Selection of crystals of space group R-3m that contain carbon with a given Drude plasma energy

Using PBEsol in the unnamed code, the Drude plasma energy of 12 crystals of space group R-3m that contain carbon is calculated one candidate at a time until one lies within 0.10 eV of 3.83 eV.

The table below lists the volume per atom of each candidate from earlier calculations.

\begin{tabular}{lr}
\hline
candidate & volume per atom (Å³) \\
\hline
VMoC2 & 9.45 \\
ZrVC2 & 10.63 \\
Y2C & 22.31 \\
Zr3C2 & 15.26 \\
Hf3C2 & 14.56 \\
ScNbC2 & 11.47 \\
Hf2CO & 11.97 \\
Zr2C & 16.79 \\
Nb2GaC & 14.31 \\
NbVC2 & 9.90 \\
ZrTaC2 & 11.74 \\
Ti3C2 & 11.78 \\
\hline
\end{tabular}

For crystals of space group R-3m that contain carbon, earlier results indicate that the Drude plasma energy is mostly lower where the volume per atom is larger. The choice of candidates follows this.

The first candidate is Hf2CO, with a Drude plasma energy of 6.05 eV.

The value is too high, so we turn to Zr2C, whose volume per atom is larger at 16.79 Å³. Its result is 3.85 eV.

This crystal satisfies the tolerance and is the one looked for, and the search concludes after two runs.